Problem: find a crystal among 11 crystals that contain tin with a transverse speed of sound of 1.96 km/s, within 0.07 km/s. Method: calculate the transverse speed of sound with SevenNet-l3i5 in SevenNet, candidate by candidate.

We begin from earlier calculations, which give the following mean nearest-neighbour distance for the candidates.

| candidate | structure | mean nearest-neighbour distance (Å) |
|---|---|---|
| Sc2Sn2O7 | Fd-3m | 2.1012 |
| Si2Ge3Sn | P3m1 | 2.4648 |
| MgSnN2 | P3m1 | 2.0716 |
| Cu6PdSn | P4/mmm | 2.6439 |
| CdCu2SnTe4 | Ama2 | 2.6657 |
| Ta6SnSb | Pm-3 | 2.7315 |
| BaZr2SnO6 | Pmm2 | 2.1753 |
| Pd2Pt2GeSn | Pmmm | 2.5859 |
| SnSb2O6 | R3 | 2.0595 |
| MgSnP2 | P3m1 | 2.5189 |
| SrZr2SnO6 | Pmm2 | 2.1445 |

For crystals that contain tin, earlier results show that mean nearest-neighbour distance and transverse speed of sound mostly move in opposite directions: a larger mean nearest-neighbour distance usually means a lower transverse speed of sound. The choice follows from this. Our first choice is MgSnN2, and its transverse speed of sound is 3.25 km/s. Too high. A larger mean nearest-neighbour distance should help, so the next candidate is MgSnP2, with a mean nearest-neighbour distance of 2.5189 Å. It gives 2.54 km/s. To bring the value down, we pick a crystal whose mean nearest-neighbour distance is larger: Ta6SnSb, at 2.7315 Å. The result is 1.93 km/s. This crystal meets the target of 1.96 km/s within the tolerance, so it is the one we wanted.